# How a crystal with a target minimum direct gap is picked out from crystals that contain tungsten

The question is which of 9 crystals that contain tungsten has a minimum direct gap of 1.781 eV, within 0.030 eV. It is answered by calculating the minimum direct gap of the candidates one by one, with PBE+rVV10L in VASP.

Before the search is started, the known values of volume per atom for the candidates are listed, taken from earlier calculations.

```
candidate  structure  volume per atom (Å³)
WTeSe          P-3m1                23.196
WMoTe2Se2       P3m1                22.980
WMoSe4         P-6m2                20.840
W2TeSe3         P3m1                21.950
WMoTe4         P-6m2                25.496
WMoTe2Se2      P-6m2                23.053
Cd2WMoO8          P2                12.811
WMoS4          P-6m2                18.304
WS2         P6_3/mmc                18.351
```

In earlier results for crystals that contain tungsten, crystals with a larger volume per atom mostly showed a smaller minimum direct gap. Candidates are therefore picked with this trend in mind. The search is started with WMoTe2Se2 (P-6m2). Its minimum direct gap comes out as 0.458 eV. The result lies below the target. For this reason Cd2WMoO8 is taken next, as its volume per atom is smaller (12.811 Å³). A value of 2.519 eV is obtained. This result is too high, so a crystal with a larger volume per atom is chosen next: WS2, whose volume per atom is 18.351 Å³. It gives 1.799 eV. With this crystal the target is reached, so no further candidates need to be calculated.